This entry seeks a crystal with a density of states near the Fermi level of 0.55 states/eV per atom, within 0.01 states/eV per atom, among 11 crystals of space group P-6m2 that contain carbon. Each candidate is calculated in turn with LDA, using SIESTA. The crystal structures had previously been relaxed with PBEsol. Each candidate's mean atomic mass, known beforehand, is given in the table below.

```
candidate  mean atomic mass (u)
Li2GaBC2                   19.7
AlGaW4C2                  107.0
Na2GaBC2                   25.1
GaAg2BC2                   53.4
NbMo2CN2                   54.1
Ge3C                       57.5
ZrMoC2                     52.8
GaHg2BC2                   84.3
GaAu2BC2                   83.1
ZrHfC2                     73.4
ZrWC2                      74.8
```

The choice is guided by earlier results for crystals of space group P-6m2 that contain carbon, in which a higher mean atomic mass is mostly accompanied by a higher density of states near the Fermi level.

The search begins with Ge3C, which gives 0.23 states/eV per atom. The value lies below the target, so AlGaW4C2, whose mean atomic mass of 107.0 u is higher, is calculated next, giving 0.55 states/eV per atom. With the target of 0.55 states/eV per atom met within the tolerance, the search ends here, after two runs, with this crystal.